Finding the biaxial strain in the (001) plane that gives Mn2AsCl (P4mm) a chosen maximum atomic spin moment

This section determines the biaxial strain in the (001) plane that brings the maximum atomic spin moment of Mn2AsCl (P4mm) to 3.233 μB within 0.010 μB. The calculations use LDA in GPAW. The crystal structures used here come from an earlier relaxation with rev-vdW-DF2. The setting must come from the list -1.2, 0, +1.2 and +2.4 %, as these are the only values at which a run is possible.

At -1.2 %, the starting point, the calculation yields 3.167 μB.

With the first run at the outermost setting and its value too low, all remaining settings lie on a single side. The calculation therefore continues with +1.2 %, which yields 3.306 μB.

A straight line through the two latest runs meets the target near -0.1 %. The closest setting on offer is 0 %. It returns 3.239 μB.

Here the result reaches the target of 3.233 μB within the tolerance, and the search ends.

The following table lists every run described above, in the order in which it was made.

| strain (%) | max. spin moment of an atom (μB) |
|---|---|
| -1.2 | 3.167 |
| 1.2 | 3.306 |
| 0 | 3.239 |